The aim was to find the share of Al replaced by Ga at which TiAl3O6 (R3) has a lattice parameter c of 13.5196 Å, to within 0.0200 Å, using PBEsol calculations in VASP. The available runs are restricted to 0, 33.3, 66.7 and 100 %, and intermediate settings were not computed.

Starting at 66.7 %, we obtain 13.4787 Å. This is too low, and since one run does not show which way to go, we made a second run at 0 %, which gives 13.2230 Å. Moving the wrong way, the result called for a run on the other side, at 100 %, which yields 13.5767 Å. The search ends without a match. The settings 66.7 % and 100 % are neighbours, and the target of 13.5196 Å falls between their results, yet both miss the tolerance. The closest result, 13.4787 Å, comes from 66.7 %. Interpolating linearly between the two suggests about 81 %.